# Matching a desired quasiparticle mass enhancement within crystals of space group F-43m

From a pool of 11 crystals of space group F-43m, one candidate at a time is calculated with PBEsol+DMFT in w2dynamics, with the goal of finding a quasiparticle mass enhancement of 1.394 to within 0.010. The crystal structures had previously been relaxed with r2SCAN. The DMFT results are for the paramagnetic state at 600 K. The candidates are listed below together with their maximum lasting d-shell moment, as obtained in earlier calculations.

```
candidate	max. lasting moment of a d shell (μB)
TiCu4Ag	0.3
HfTlIrRu	0.1
BaSrHfNbO6	0.4
BaSrTiNbO6	0.1
Li2AlRh	0.0
VMnGaNi	0.5
BaSrZrNbO6	0.3
TiCu4Ir	0.2
ZrZnNi4	0.1
TiCu4Pt	0.1
ScInPdPt	0.0
```

Previous results for crystals of space group F-43m reveal a positive correlation: those with a larger maximum lasting d-shell moment mostly exhibit a larger quasiparticle mass enhancement. This informs the order of evaluation.

We begin with VMnGaNi, for which the quasiparticle mass enhancement is 1.507. With the value too high, a smaller maximum lasting d-shell moment is sought, and BaSrHfNbO6 (0.4 μB) is selected. It returns 1.395. Agreement with 1.394 is achieved within the tolerance, identifying this crystal as the one sought.